Which of the 13 crystals of space group I-42m has a maximum zone-centre phonon frequency without LO shift of 698.1 cm⁻¹, to within 20.0 cm⁻¹? Calculations with PBE in the unnamed plane-wave code answer this, taking one candidate at a time.

Values of volume per atom for the candidates, from earlier calculations:

| candidate | volume per atom (Å³) |
|---|---|
| Li2CdGeSe4 | 25.2 |
| Hf3SnO8 | 11.5 |
| Hf3TiO8 | 11.2 |
| CdAu2GeSe4 | 27.0 |
| CdAg2GeSe4 | 27.3 |
| YScAl2O6 | 10.0 |
| CdCu2GeSe4 | 23.9 |
| Na3PO4 | 14.1 |
| Zn2InCuSe4 | 24.5 |
| SrCaHf2O6 | 13.6 |
| Zr3HfS8 | 20.9 |
| GaCd2CuS4 | 22.4 |
| SrCaSn2O6 | 13.3 |

For crystals of space group I-42m, earlier results indicate that the maximum zone-centre phonon frequency without LO shift is mostly lower where the volume per atom is larger. The search uses this as a guide.

1. The first candidate is GaCd2CuS4, with a maximum zone-centre phonon frequency without LO shift of 306.0 cm⁻¹.
2. Since the value lies below the target, SrCaSn2O6 is chosen for its smaller volume per atom of 13.3 Å³. It yields 715.9 cm⁻¹.

This is the crystal sought. The search is complete after two runs.